We want the biaxial strain in the (010) plane at which the density of Mg3Zn5Se7S (Pm) comes to 4.12 g/cm³, give or take 0.02 g/cm³, and we are finding it with PET-OMat-S in UPET. The available settings are -3, -1.5, 0, +1.5 and +3 %, and nothing in between can be run.

Starting from +3 %, we get 4.03 g/cm³.

Our current value is too low, and stretching a crystal usually lowers its density. That tells us which side to search, so the next setting was +1.5 %, giving 4.11 g/cm³. That is within the tolerance, so the search ends here after two runs.